For 9 crystals of four elements, a minimum direct gap of 1.26 eV is sought, within 0.10 eV. One candidate at a time is calculated, using LDA in VASP.

For each candidate, volume per atom has already been calculated. The results are given in the table.

```
candidate           volume per atom (Å³)
Ca2TaSbO6 (I4/m)                    13.2
TaPb2BiO6 (R-3)                     14.5
Ga2Cd3SnO8 (Cm)                     12.5
KTi2BiO6 (Pmm2)                     11.9
Al2Ga2InP5 (Imm2)                   20.8
LaSc2AlO6 (R3)                      11.6
Ga4Sb2AsP (I-4)                     24.0
WMoTe2Se2 (P3m1)                    21.8
BaHf2PbO6 (P4/mmm)                  13.8
```

The choice is guided by earlier results for crystals of four elements. In these, a larger volume per atom mostly went with a smaller minimum direct gap.

1. The search begins with BaHf2PbO6. It gives 3.65 eV.
2. This is too high. So a crystal with a larger volume per atom is taken next: WMoTe2Se2, with 21.8 Å³. It gives 1.22 eV.

This is the crystal that was looked for, and the search ends.